Here we go through 13 crystals of two elements, calculating the longitudinal speed of sound of one at a time with PBEsol in VASP 6.6.1, until one reaches 6.9 km/s within 0.2 km/s. For each candidate the volume per atom is already known from earlier calculations:

| candidate | structure | volume per atom (Å³) |
|---|---|---|
| AuCl | I4_1/amd | 24.6 |
| TiCu | CsCl type | 14.1 |
| PdRu3 | Cu3Au type | 13.6 |
| WGe | WC type | 15.6 |
| V3Pt | Pm-3n | 13.4 |
| Ag2S | Cmcm | 19.4 |
| TiSi2 | P6_222 | 13.8 |
| BaSi2 | P4_132 | 24.7 |
| Si11Sn | P-4m2 | 21.1 |
| InP | rock salt | 20.3 |
| TaN | rock salt | 10.5 |
| Fe3Mo | Cu3Au type | 11.3 |
| V2Sn | I4/mmm | 15.4 |

Among crystals of two elements, a larger volume per atom has in earlier results mostly gone with a lower longitudinal speed of sound, and we use this to pick the next candidate.

First we calculate InP and obtain 4.8 km/s.

Too low, so we pick a smaller volume per atom. For V2Sn, with 15.4 Å³, we get 5.8 km/s.

We need a higher value, so we choose V3Pt with its smaller volume per atom of 13.4 Å³. It gives 6.0 km/s.

This is too low, so we go to a crystal with a smaller volume per atom: Fe3Mo, whose volume per atom is 11.3 Å³. It gives 6.8 km/s.

This crystal is the one we were looking for.